## A crystal with the wanted minimum optical phonon frequency among crystals with the Heusler structure

Which of these 14 crystals with the Heusler structure has a minimum optical phonon frequency of 130 cm⁻¹, within 6 cm⁻¹? The minimum optical phonon frequency is calculated with LDA in VASP, one candidate at a time.

Earlier calculations have already provided the bulk modulus for all candidates. They are:

```
candidate	bulk modulus (GPa)
Al2AuPd	167.90
LiPd2Sn	138.53
MnCo2Ge	246.28
Li2AuPd	95.44
AlOs2Mo	314.35
Li2AlAg	56.07
Ti2MnCr	197.83
Li2AgPd	79.24
Mg2CdCu	70.68
MnCo2Si	261.70
TiAlNi2	194.43
Li2MgPb	35.35
LiAlCu2	106.64
Li2AgSn	55.25
```

Earlier results for crystals with the Heusler structure show that those with a higher bulk modulus mostly have a higher minimum optical phonon frequency. This helps decide which candidate to try next.

We start with MnCo2Ge, which gives 229 cm⁻¹. Since that is too high, we pick Li2AgPd, whose bulk modulus is lower at 79.24 GPa. Its result is 129 cm⁻¹. That fits, so the search stops with this crystal.